# Tuning the minimum direct gap of Ga3AlN4 (P3m1) through the strain along [0001] under uniaxial stress

The question is at which strain along [0001] under uniaxial stress the minimum direct gap of Ga3AlN4 (P3m1) reaches 3.417 eV, to within 0.005 eV. Calculations with VASP at the G0W0@PBE level are used to answer it. The calculations start from structures that had been relaxed with PBE. Calculations are, however, available only at -2.25, -1.5, -0.75 and 0 %, so the answer must be drawn from these settings alone.

The calculation at 0 % returns 3.333 eV.

At the extreme setting tried first, the value came out too low. This leaves only the settings on one side of it, and of these −1.5 % is the next to be tried, yielding 3.414 eV. As this is within the tolerance of the target, the search is complete, having required two runs in all.